At which pressure does the density of BAsO4 (I-4) come to 3.782 g/cm³? The tolerance is 0.030 g/cm³. To answer this, I ran PBEsol calculations in Quantum ESPRESSO 7.5. The calculations can only be done at 0, 3, 6 and 9 GPa.

A first run is made at 6 GPa. It gives 3.949 g/cm³. So far the result is too high. Since pressure raises the density, the next setting should be 0 GPa. The run with 0 GPa gives 3.569 g/cm³.

A linear estimate from the last two runs puts the target near 3.4 GPa. The closest setting I can use is 3 GPa. The result there is 3.769 g/cm³. The result matches 3.782 g/cm³ within the tolerance. So the search stops after three runs.